Calculations with PBEsol in the unnamed code are carried out at several settings of share of N replaced by As in order to determine where the mean nearest-neighbour distance of ZrN (rock salt) reaches 2.27 Å, within 0.02 Å. Runs can be carried out at 0, 25, 50, 75 and 100 % only.

An initial calculation at 75 % yields 2.62 Å. This is too high. Since a single run does not show in which direction to move, a second run is made at 25 %, giving 2.41 Å. The change was in the correct direction but insufficient. Continuing to 0 % gives 2.28 Å. This is sufficiently close to 2.27 Å, and the search concludes at this point.